Target Young's modulus among crystals that contain ruthenium

We look among 10 crystals that contain ruthenium for a Young's modulus of 311.3 GPa within 10.0 GPa, calculating one candidate after another with GFN1-xTB in tblite.

Known mean nearest-neighbour distances of the candidates, from earlier calculations:

| candidate | structure | mean nearest-neighbour distance (Å) |
|---|---|---|
| IrRu3O8 | C2/m | 1.9049 |
| NbRu11 | R32 | 2.6788 |
| Ru11W | R32 | 2.6796 |
| NbRu3O8 | R-3 | 1.9849 |
| Ru3PbO8 | C2/m | 1.9253 |
| NbRu3O8 | Cmmm | 1.9449 |
| RuO2 | Pa-3 | 1.9995 |
| RhRu11 | Amm2 | 2.6755 |
| Ru3PbO8 | Cmmm | 1.9513 |
| CoRu7 | Amm2 | 2.6306 |

Earlier results for crystals that contain ruthenium show that those with a larger mean nearest-neighbour distance mostly have a higher Young's modulus. This guides the choice.

1. Start with NbRu3O8 (Cmmm): 165.0 GPa.
2. Below the target, so a larger mean nearest-neighbour distance is needed: CoRu7, at 2.6306 Å, gives 307.6 GPa.

This matches 311.3 GPa within the tolerance, so this crystal is the one looked for.